## Among crystals that contain platinum: a crystal with a specified mean nearest-neighbour distance

The aim is to find, among 15 crystals that contain platinum, one with a mean nearest-neighbour distance of 2.393 Å, to within 0.010 Å. The mean nearest-neighbour distance is calculated with SevenNet-l3i5 in SevenNet, one candidate at a time.

Known values of mean atomic mass for all candidates are as follows.

| candidate | structure | mean atomic mass (u) |
|---|---|---|
| AlPt3 | Cu3Au type | 153.1 |
| MnCoNiPt | Pmmm | 91.9 |
| PtIrSi | half-Heusler | 138.5 |
| FeCoNi4Pt2 | Pmmm | 92.5 |
| InPt5P | P4/mmm | 160.2 |
| CoNiPtRu | Pmmm | 103.4 |
| PdPt2 | CdI2 type | 165.5 |
| FePt5 | P-3m1 | 171.9 |
| PtSn | CsCl type | 156.9 |
| CoPt2Si6 | I4/mmm | 68.6 |
| Y2NiPtSb2 | P-4m2 | 112.5 |
| MnNi6Pt | Fm-3m | 75.3 |
| Ni7PdPtRu3 | Pmmm | 84.6 |
| Fe2PtIr | P4/mmm | 124.7 |
| MnCoPt6 | P4mm | 160.5 |

In crystals that contain platinum, as earlier results show, a larger mean nearest-neighbour distance mostly accompanies a higher mean atomic mass. The search uses this as a guide. Candidate one is MnNi6Pt: 2.542 Å. Above target. Next is CoPt2Si6, whose mean atomic mass is lower, at 68.6 u. It returns 2.387 Å. This crystal is the one sought, and the search ends.